## Screening crystals that contain selenium for a given minimum direct gap

Which of 10 crystals that contain selenium has a minimum direct gap of 4.260 eV, within 0.040 eV? Candidates are calculated one at a time with PBEsol in VASP.

From earlier calculations, the formation energy of each candidate is known. The values are given in the following table.

```
candidate           formation energy (eV/atom)
MgCd5Se3S3 (Pm)                          -0.70
BeSe (zinc blende)                       -0.80
Sn2PbTe2Se (P3m1)                        -0.36
ZnCdPbSe3 (P3m1)                         -0.45
Zn3CdTe3Se (P3m1)                        -0.41
Pb5Te2SeS2 (I4mm)                        -0.42
MgSnSe3 (R-3)                            -0.65
CdAg2SiSe2S2 (C2)                        -0.38
ScGa2InSe6 (R3)                          -0.71
InTlTeSe (Ima2)                          -0.40
```

The choice was guided by earlier results for crystals that contain selenium, in which a higher formation energy mostly comes with a smaller minimum direct gap.

The first calculation is for Pb5Te2SeS2 and gives 0.460 eV.

The value is below the target, and BeSe, with a lower formation energy of -0.80 eV/atom, is tried next. It gives 4.263 eV.

This crystal is therefore the one that was looked for.